Screening crystals that contain carbon by Young's modulus

The task is to find which of 12 crystals that contain carbon has a Young's modulus of 388 GPa, within 10 GPa. The Young's modulus is calculated with PET-MAD-S 1.6 in UPET, one candidate at a time.

For each candidate, the formation energy is already known from previous calculations, and the table below gathers them.

```
candidate      structure  formation energy (eV/atom)
HfTi2CN2            C2/c                       -1.71
Hf2TaNbC4         P4/mmm                       -0.92
TaC          zinc blende                       -0.24
TaVC2                P-6                       -0.15
V2PC              P4/mmm                       -0.24
TiTa2VC2              Pm                       -0.70
Ga2InAu3C3         P-62m                        0.50
ZrHf6TiC2N6           Pm                       -1.76
W2MoC3               R32                       -0.21
ZrTa2SiC4           P3m1                       -0.19
SrTa3C6              R3m                       -0.02
Ti4InGeC2          P-6m2                       -0.87
```

For crystals that contain carbon, previous results indicate that the formation energy and the Young's modulus tend to move in opposite directions, those with a higher formation energy mostly having a lower Young's modulus. We use this to pick candidates.

The first candidate is Ti4InGeC2, whose Young's modulus comes out as 227 GPa.

The result lies below the target. We therefore turn to a crystal with a lower formation energy, namely HfTi2CN2 (-1.71 eV/atom), and obtain 390 GPa.

This crystal is therefore the one we were looking for.